The aim is to set the shear strain between [1-100] and [11-20] so that GaInP2 (P3m1) reaches a band gap of 0.489 eV, to within 0.009 eV. Calculations with PBEsol in VASP are used for this. Bear in mind that the runs are limited to 0, +1.8, +3.6 and +5.4 %.

Run one, at 0 %, returns 0.607 eV. The first setting was the outermost one available. Its value was too high. So the remaining choices all lie on one side. We try +3.6 % next and obtain 0.490 eV. This is within the tolerance, so the search ends.